The target here is a density of 4.064 g/cm³ for ZrTi3O8 (C222), accepted within 0.006 g/cm³. Runs at different values of the biaxial strain in the (010) plane are calculated with PET-OMat-S in UPET until one meets it. Calculations are possible at -1.5, 0, +1.5 and +3 %. Settings in between these values are not covered.

The first run, at 0 %, gives 4.037 g/cm³.

The current result is too low. Since stretching a crystal usually lowers its density, the next setting is chosen on the side that corrects this, which is -1.5 %. It gives 4.065 g/cm³. The search is complete after two runs, because this value is within the tolerance.